**The strain along [001] under uniaxial stress at which Pb3Te2S (I4/mmm) reaches a target uniaxial stress**

The task: find the strain along [001] under uniaxial stress at which Pb3Te2S (I4/mmm) has a uniaxial stress of 1.2 GPa, to within 0.2 GPa. We compute with PET-MAD-S 1.6 in UPET. Only -2.4, -1.2, +1.2 and +2.4 % are available as settings for the runs.

We begin with -2.4 %. The result is -3.0 GPa. The current result is too low. We use the fact that more stretching needs more tensile stress and choose -1.2 % as the next setting. This run gives -1.4 GPa. A linear estimate puts the target at about +0.7 %. The closest available setting is +1.2 %, which yields 1.1 GPa. This matches the target 1.2 GPa within the tolerance, so no further run is needed. The search uses three runs.